To find a crystal with an effective hole mass of 0.36 mₑ within 0.03 mₑ among 12 crystals of space group Cm, candidates are calculated one after another with PBEsol in VASP.

Values of the band gap, known from earlier calculations, are given for each candidate in the table below.

| candidate | band gap (eV) |
|---|---|
| Al4BSb3As2 | 0.59 |
| Zn3Cd2SeS4 | 1.30 |
| Al4GaSb4As | 0.67 |
| ZnBeHgTe3 | 0.95 |
| Cd3PbTe2Se2 | 0.78 |
| Zn4S3O | 0.69 |
| As2PN5 | 1.89 |
| Ga5Sb2AsP2 | 0.33 |
| ZnCu2SiSeS3 | 1.03 |
| Al6Sb3As2P | 0.40 |
| Al12BiSb4AsP6 | 0.46 |
| HfTiN2O | 1.47 |

Earlier results for crystals of space group Cm show that those with a larger band gap mostly have a larger effective hole mass, and this guides the choice of candidates. The search opens with Al6Sb3As2P, at 0.21 mₑ. With the result below the target, the search moves to a larger band gap and takes Al4BSb3As2 (0.59 eV), which gives 0.19 mₑ. With Al4BSb3As2, the result moved the wrong way, a sign that the band gap does not determine everything. The search proceeds nonetheless. Since the result falls short of the target, the next choice is Cd3PbTe2Se2, whose band gap of 0.78 eV is larger. It yields 0.51 mₑ. A linear estimate from the last two results places the target near a band gap of 0.69 eV. The closest remaining candidate is Zn4S3O (0.69 eV), which yields 0.36 mₑ. This crystal meets the target of 0.36 mₑ, so the search ends after four runs.